At which strain along [111] under uniaxial stress does MgSe (rock salt) reach a volume per atom of 20.038 Å³, within 0.020 Å³? We answer that by running PET-OMAD-S calculations in UPET. Keep in mind that the choices are -4.5, -3, -1.5 and 0 %. We can't do a run at any other setting.

At 0 %, the result is 20.199 Å³. The value so far is too high, and we know that stretching a crystal usually gives it more volume. That points us to −3 %, which gives 19.894 Å³. The linear estimate from the last two runs puts the target at about −1.6 %. At −1.5 %, the nearest option, we get 20.043 Å³. This is close enough to 20.038 Å³, within the tolerance, so the search is done after three runs.

Here are all the runs from above, in the order we did them.

| strain (%) | volume per atom (Å³) |
|---|---|
| 0 | 20.199 |
| −3 | 19.894 |
| −1.5 | 20.043 |